### Biaxial strain in the (110) plane as a handle on the mean nearest-neighbour distance of TiSiC2 (P-4m2)

Here's a search for the biaxial strain in the (110) plane at which TiSiC2 (P-4m2) has a mean nearest-neighbour distance of 1.9578 Å (tolerance 0.0010 Å). All runs are BLYP, done in VASP 6.6.1. Keep in mind that runs are only possible at -2, -1, 0, +1 and +2 %, so the answer has to be one of those settings.

First run: 0 %, giving 1.9683 Å. As the value is too high and stretching a crystal usually moves its atoms apart, the search shifts to -1 %. That run gave 1.9630 Å. From the last two runs, a linear estimate gives about -2.0 %. The next run is at -2 %, the closest setting available, and it gives 1.9576 Å. That sits within the tolerance of the target, so no further runs are needed. Total: three runs.

Here is the complete set of runs in the order they were made:

| strain (%) | mean nearest-neighbour distance (Å) |
|---|---|
| 0 | 1.9683 |
| -1 | 1.9630 |
| -2 | 1.9576 |